Screening crystals that contain nitrogen for a given band gap

Using LDA in GPAW 26.7.0, the band gap is calculated for candidates from a set of 11 crystals that contain nitrogen, one after another, until one reaches 0.805 eV within 0.070 eV. Structural relaxation was done separately, with PBEsol, before the properties were calculated.

Each candidate's mean atomic mass is known beforehand and appears in the following table.

```
candidate         mean atomic mass (u)
Sc2InN3 (Pmmm)                   41.13
Mg2NF (I4_1/amd)                 20.40
In4As2PN (Cm)                    81.76
Y2AlGa2N5 (Cm)                   41.43
GaAlN2 (Pm)                      31.18
GaBiN2 (P3m1)                    76.68
Au2HgN (P4/mmm)                 152.13
Hf2VCN2 (P3m1)                   74.66
Sc2AlN3 (Immm)                   26.49
Pd2NCl (P-4m2)                   65.57
ZnSiN2 (P3m1)                    30.37
```

The choice is guided by earlier results for crystals that contain nitrogen, in which a higher mean atomic mass was mostly accompanied by a smaller band gap. The first calculation is made for GaBiN2 and yields 0.000 eV. This is too low, so the next candidate should have a lower mean atomic mass: Sc2InN3, with 41.13 u. It gives 0.618 eV. The last two results, joined by a straight line, indicate a mean atomic mass of about 30.37 u. The next candidate is therefore ZnSiN2, whose mean atomic mass of 30.37 u is closest, and the calculation gives 0.853 eV. That result is within the tolerance, so this is the crystal that was sought.